## Which pressure gives NiPtSiGe (Pm) the density we want

This search looks for the pressure that gives NiPtSiGe (Pm) a density of 10.82 g/cm³, within 0.02 g/cm³. All runs use LDA in VASP 6.6.1. Only a fixed set of settings is available for runs, namely 0, 2.5, 5 and 7.5 GPa.

Our first run is at 0 GPa, with a result of 10.67 g/cm³. The value so far is too low. Since pressure raises the density, the next setting to try is 5 GPa, and it gives 10.95 g/cm³.

A linear estimate based on the last two runs lands at about 2.7 GPa. The run at the nearest setting, 2.5 GPa, gives 10.81 g/cm³. That lands within the tolerance, so we are done after three runs.